At which pressure does the lattice parameter a of Na2Cd3Te4 (P-43m) come to 6.740 Å, to within 0.005 Å? We answer this question with rSCAN calculations in VASP 6.6.1. The search is restricted to the settings at which runs can be performed, namely 0, 0.5, 1 and 1.5 GPa.

The calculation at 0 GPa, our starting point, gives 6.776 Å. As the value found so far is too high and pressure usually shortens the lattice parameters, the search continues with 0.5 GPa. The result at this setting is 6.739 Å. The result is within the tolerance, so the target of 6.740 Å is met and no further runs are needed.